**Search for a target minimum direct gap among crystals of space group Pm**

Calculations with r2SCAN in VASP 6.6.1, carried out for one candidate at a time, are used to find which of 12 crystals of space group Pm has a minimum direct gap of 1.71 eV within 0.10 eV. Values of mean nearest-neighbour distance for the candidates, obtained in earlier calculations, are collected in the table below.

| candidate | mean nearest-neighbour distance (Å) |
|---|---|
| Al3BAs2P2 | 2.2245 |
| LaLuY2O6 | 2.2620 |
| NaLiHf4Bi2O12 | 2.1074 |
| Mg3Zn5O8 | 1.9674 |
| ZrHfSi2O8 | 1.7327 |
| Ge2Sn6Te2Se5S | 2.6952 |
| Mg3Cd3Te4S2 | 2.6454 |
| Ti2SnPb3O9 | 2.0337 |
| Hf2WMoO10 | 1.8813 |
| Zn5HgS6 | 2.3451 |
| Si3Ge12Sn | 2.4351 |
| Hf2SiSnO8 | 1.9436 |

For crystals of space group Pm, previous results show a smaller minimum direct gap in most cases where the mean nearest-neighbour distance is larger. This relation directs the search.

Mg3Cd3Te4S2 is taken first and gives 1.28 eV. Since the result is too low, Si3Ge12Sn is chosen next for its smaller mean nearest-neighbour distance (2.4351 Å). Its calculation yields 0.27 eV. Against the expected trend, Si3Ge12Sn gives a result further from the target. The mean nearest-neighbour distance is evidently not the only factor, and the search goes on. As the result falls short of the target, the next candidate has a smaller mean nearest-neighbour distance. This is NaLiHf4Bi2O12, at 2.1074 Å, which gives 4.10 eV. By a linear estimate, the target corresponds to a mean nearest-neighbour distance of about 2.3119 Å. Zn5HgS6, whose mean nearest-neighbour distance of 2.3451 Å is nearest among the remaining candidates, yields 1.78 eV. The result matches the target of 1.71 eV within the tolerance, so this is the crystal that was looked for.